The target is a band gap of 2.8 eV within 0.2 eV. Candidates are 10 crystals that contain germanium, calculated successively with HSE03 in VASP. The calculations use structures previously relaxed with PBEsol.

The mean atomic mass, already known, is listed for each candidate:

| candidate | structure | mean atomic mass (u) |
|---|---|---|
| Ge6Te2Se3S | Cm | 80.0 |
| GeSnO4 | Pnc2 | 42.6 |
| Si2GeSnO8 | P-4m2 | 31.3 |
| ZnGeAs2 | R3m | 72.0 |
| GeSnTe2 | Pm | 111.6 |
| HfGeO4 | P4/nbm | 52.5 |
| ZrGe2O6 | C222 | 36.9 |
| ZrPtGe | half-Heusler | 119.6 |
| SiGe | P-6m2 | 50.4 |
| TiPdGe | half-Heusler | 75.6 |

Among crystals that contain germanium, a higher mean atomic mass has mostly gone with a smaller band gap in earlier results, and this guides the search.

For GeSnTe2, the first candidate, the band gap is 0.2 eV. Since the value lies below the target, we turn to TiPdGe, whose mean atomic mass is lower at 75.6 u. It gives 0.8 eV. To raise the result, the next candidate has a lower mean atomic mass: SiGe at 50.4 u, yielding 0.8 eV. The result falls short of the target. Next is Si2GeSnO8, with a lower mean atomic mass of 31.3 u, which yields 4.9 eV. A linear estimate places the target near a mean atomic mass of 41.1 u. The closest remaining candidate, GeSnO4 at 42.6 u, yields 2.9 eV. This crystal fulfils the requirement, and the search is complete after five runs.